Solution: picking one of the crystals that contain molybdenum with a set density of states near the Fermi level

The task is to find, among 10 crystals that contain molybdenum, one with a density of states near the Fermi level of 0.508 states/eV per atom within 0.020 states/eV per atom. Each candidate is calculated in turn with r2SCAN+D3(BJ)-ATM in the unnamed code.

Already available for every candidate is its mean atomic mass:

| candidate | mean atomic mass (u) |
|---|---|
| TaWMo2N4 (Pmm2) | 77 |
| ReMoS4 (Pm) | 68 |
| NbMoSe4 (Cm) | 84 |
| HfMoCN (P3m1) | 75 |
| MoP (WC type) | 63 |
| Hf3MoN4 (Cmmm) | 86 |
| TaWMo2P4 (Pmm2) | 85 |
| RuMo (CsCl type) | 99 |
| MoSi2 (I4/mmm) | 51 |
| CuIrMo2 (Pmm2) | 112 |

Guide for the choice: in earlier results for crystals that contain molybdenum, the density of states near the Fermi level is mostly higher where the mean atomic mass is higher.

Candidate one, RuMo, has a density of states near the Fermi level of 1.156 states/eV per atom. To bring the value down, MoP is taken next, since its mean atomic mass is lower (63 u). The result is 0.368 states/eV per atom. Next comes ReMoS4, whose mean atomic mass of 68 u is nearest to 69 u, where a straight line through the last two results reaches the target. It gives 0.497 states/eV per atom. This is the crystal that was looked for, so the search ends here.